**Density of Pt3Ru5 (P-6m2) as a function of biaxial strain in the (0001) plane**

The aim is to find the biaxial strain in the (0001) plane for which Pt3Ru5 (P-6m2) has a density of 15.992 g/cm³, with a tolerance of 0.030 g/cm³. Each run is a calculation with PBEsol in Quantum ESPRESSO 7.5. Results can be looked up for the settings 0, +0.8, +1.6 and +2.4 %, but not for any intermediate setting.

The search begins with a run at +1.6 %. The result is 15.900 g/cm³. The value so far is too low. Since stretching a crystal usually lowers its density, the next run moves to 0 %, which gives 16.205 g/cm³. A linear estimate from the last two runs puts the target near +1.12 %. We use the closest available setting, +0.8 %, and get 16.050 g/cm³. For the settings available, 15.992 g/cm³ cannot be hit. It lies between the results of the neighbouring settings +0.8 % and +1.6 %, and neither is within the tolerance. The nearest result is 16.050 g/cm³, from +0.8 %. Drawing a straight line between the two gives about +1.11 % for the target.